This record asks which of 9 crystals of space group F-43m that contain copper has a longitudinal speed of sound of 5.92 km/s, to within 0.10 km/s. The longitudinal speed of sound is calculated for one candidate at a time with MACE-MPA-0 in MACE 0.3.16. Previous calculations supply the mean nearest-neighbour distance of each candidate, shown in the table that follows.

```
candidate	mean nearest-neighbour distance (Å)
LiYCu4	2.6745
In5CuO8	2.1504
Al4CoCuO8	1.9422
Li2InCu	2.7486
TiAlCuRh	2.6388
AlCoCuIr	2.5502
FeCo4CuS8	2.1865
Al4GaCuO8	1.9120
AlCoCuRu	2.5426
```

Earlier results for crystals of space group F-43m that contain copper show that those with a larger mean nearest-neighbour distance mostly have a lower longitudinal speed of sound, and this guided the choice of candidates.

The first candidate is AlCoCuIr, with a longitudinal speed of sound of 5.07 km/s. The value is below the target, so FeCo4CuS8 is chosen for its smaller mean nearest-neighbour distance of 2.1865 Å. Its result is 6.48 km/s. Too high. Moving to a larger mean nearest-neighbour distance, the search takes AlCoCuRu, at 2.5426 Å, which returns 5.73 km/s. The search was closed at this point. Its rule, together with the values found so far, narrows the mean nearest-neighbour distance of the crystal sought to between 2.1865 Å and 2.5426 Å. None of the candidates still untried lies within that range, and the closest result remains AlCoCuRu's, at 5.73 km/s.